Among 11 crystals of space group R3 that contain oxygen, which one reaches a minimum optical phonon frequency of 105.33 cm⁻¹ within 3.00 cm⁻¹? SevenNet-0+D3(BJ) calculations in SevenNet 0.13.0 test one candidate at a time. The bulk modulus of each candidate is known from earlier calculations and is listed below.

```
candidate	bulk modulus (GPa)
Mg2TiSiO6	175.5
MgZnSi2O6	172.3
ScGa2InO6	185.9
Mg2HfGeO6	152.9
Mg2ZrSiO6	146.3
In3BiO6	135.7
Al3InO6	201.2
LiTa2AuO6	115.7
AlGaIn2O6	180.8
ScIn3O6	160.5
Sc3BiO6	144.6
```

For crystals of space group R3 that contain oxygen, earlier results link a higher bulk modulus to a higher minimum optical phonon frequency in most cases. The choice of the next candidate follows this trend.

Starting with Al3InO6, the result is 168.67 cm⁻¹.

Too high, so the search moves to a lower bulk modulus. The choice is ScIn3O6, with 160.5 GPa, which gives 124.82 cm⁻¹.

A straight line through the last two results puts the target at a bulk modulus of about 142.4 GPa. Of the crystals left, Sc3BiO6 comes nearest (144.6 GPa) and gives 115.65 cm⁻¹.

Drawing a straight line through the last two results gives a bulk modulus of about 126.7 GPa. In3BiO6, with 135.7 GPa, lies nearest and yields 103.63 cm⁻¹.

The result lies within the tolerance, so this crystal is the one sought. The search took four runs.